The question is at which biaxial strain in the (001) plane the in-plane stress of Hf2Ge (I4/mcm) reaches -5.9 GPa, within 0.6 GPa. I answer it with MACE-MPA-0 calculations in MACE. I can run the calculations at -2, -1, +1 and +2 % and at no other settings.

The first result, at +1 %, is 2.7 GPa. So far the value comes out too high. I choose -2 % next because more stretching needs more tensile stress, and it gives -5.8 GPa. That is within the tolerance, and the search stops here.